## Band gap search among crystals of three elements

Search among 14 crystals of three elements for a band gap of 1.788 eV (tolerance 0.200 eV). Each candidate run separately, SCAN in GPAW. Geometry from a prior relaxation with HSE06.

Known mean atomic mass for all candidates:

| candidate | structure | mean atomic mass (u) |
|---|---|---|
| ScVO4 | I4_1/amd | 26.6 |
| BaSnO3 | cubic perovskite | 60.8 |
| InAgS2 | I-42d | 71.7 |
| HfSiO4 | I4_1/amd | 45.1 |
| ZrSiO4 | F-43m | 30.6 |
| Sn4Se5S3 | Cm | 80.5 |
| ScInS2 | R3m | 56.0 |
| MgPb2S3 | P-3m1 | 89.1 |
| TiSiO4 | F-43m | 23.3 |
| AuIrS2 | R-3m | 113.3 |
| MgGeP2 | I-42d | 39.7 |
| Li2SnTe3 | Cm | 85.9 |
| AlCuTe2 | I-42d | 86.4 |
| Ba2MgS3 | P-3m1 | 65.9 |

Among crystals of three elements, those with a higher mean atomic mass have mostly had a smaller band gap in earlier results, so the search uses mean atomic mass as a guide.

Start with ScVO4: 3.118 eV. Too high, so the search moves to a higher mean atomic mass. HfSiO4, with 45.1 u, gives 5.958 eV. Away from the target with HfSiO4, contrary to what mean atomic mass suggested. Continuing the search. To bring the result down, the search picks a crystal with a higher mean atomic mass: AuIrS2 (113.3 u). It gives 1.398 eV. To bring the result up, MgPb2S3 is calculated next, with a lower mean atomic mass of 89.1 u. It gives 0.700 eV. Against the heuristic: MgPb2S3 is further from the target. Mean atomic mass is not all that counts. Continuing. To bring the result up, InAgS2 is calculated next, with a lower mean atomic mass of 71.7 u. It gives 0.754 eV. This is too low, so the next candidate has a lower mean atomic mass: BaSnO3, with 60.8 u. It gives 1.593 eV. Accepted as the crystal looked for. Total: six runs.